Matching a given ionisation energy among films with (100) faces

The ionisation energy of 10 films with (100) faces is calculated one candidate at a time, with PBEsol in CP2K, until one comes within 0.09 eV of 3.90 eV.

The candidates and their band gaps, taken from earlier calculations, are as follows.

| candidate | crystal structure | film | band gap (eV) |
|---|---|---|---|
| InTlTe2(100) | I4/mcm | 12.6 Å | 0.7 |
| RbC2N3(100) | Pbcm | 8.6 Å | 4.5 |
| Al4N3F3(100) | C2 | 4.1 Å | 0.4 |
| Ge5Sn(100) | I-4m2 | 8.2 Å, H-capped | 0.5 |
| Pb4TeSe2S(100) | C2/m | 21.3 Å | 0.6 |
| ScInO3(100) | C2/m | 11.5 Å | 2.0 |
| Si2GeC(100) | Pmn2_1 | 10.1 Å | 0.3 |
| CsCSN(100) | Pnma | 4.1 Å | 4.3 |
| VAlO4(100) | I-4m2 | 5.5 Å | 0.7 |
| Ge5C(100) | I-4m2 | 5.6 Å, H-capped | 0.2 |

In selecting candidates, use was made of the observation that films with (100) faces with a larger band gap mostly have a higher ionisation energy, according to earlier results. For the first candidate, VAlO4(100), the ionisation energy comes out as 7.27 eV. The result lies above the target, so Ge5C(100), whose band gap is smaller at 0.2 eV, is calculated next. It yields 3.97 eV. The target is met by Ge5C(100), at 3.97 eV, after two runs.